Identification among crystals of space group R3 of a crystal with a given minimum direct gap

The aim is to identify, among 10 crystals of space group R3, one whose minimum direct gap equals 2.61 eV within 0.10 eV. Each candidate is calculated separately in SIESTA using LDA. The structural parameters on which these values rest were obtained in an earlier relaxation with PBEsol. Each candidate is listed below with its previously known mean atomic mass.

| candidate | mean atomic mass (u) |
|---|---|
| AlGa2N3 | 34.74 |
| Mg2SiSnO6 | 29.14 |
| TiMn2SnO6 | 37.24 |
| Y3ScO6 | 40.77 |
| Hf3Si3N8 | 52.27 |
| TaNbAg2O6 | 58.56 |
| Al4GaBi3O12 | 49.83 |
| HfZn2GeO6 | 47.79 |
| Ga5InN6 | 45.62 |
| KLiTaNbSe6 | 79.37 |

Previous results for crystals of space group R3 suggest that the minimum direct gap is mostly smaller when the mean atomic mass is higher, and the candidates are chosen accordingly.

Mg2SiSnO6 is taken as the starting candidate, and its minimum direct gap is found to be 3.57 eV. That is too high, so the next candidate has a higher mean atomic mass: Y3ScO6, at 40.77 u. It gives 4.58 eV. With Y3ScO6, the value departs from the target rather than approaching it, so the mean atomic mass cannot be the sole guide. The search is continued. With the value too high, TaNbAg2O6 is chosen next for its higher mean atomic mass of 58.56 u. The calculation returns 1.66 eV. A linear estimate from the two most recent results places the target near a mean atomic mass of 52.77 u. The closest remaining candidate is Hf3Si3N8 (52.27 u), which yields 2.65 eV. The deviation from the target is within the tolerance, which identifies this crystal as the one sought.